Question: at which pressure does the mean nearest-neighbour distance of Zr2HfPb3Se9 (P3m1) reach 2.6477 Å, within 0.0020 Å? Calculations with PET-OMat-S in UPET answer it. Calculations can be done at 0, 1, 2 and 4 GPa and at no other settings.

A first run at 0 GPa yields 2.6565 Å. Because pressure usually brings the atoms closer together, a value that is too high points to 1 GPa as the next setting. It gives 2.6465 Å. That is close enough to the target of 2.6477 Å, and the search stops after two runs. Exactly 2.6477 Å would lie at about 0.88 GPa, interpolated between runs.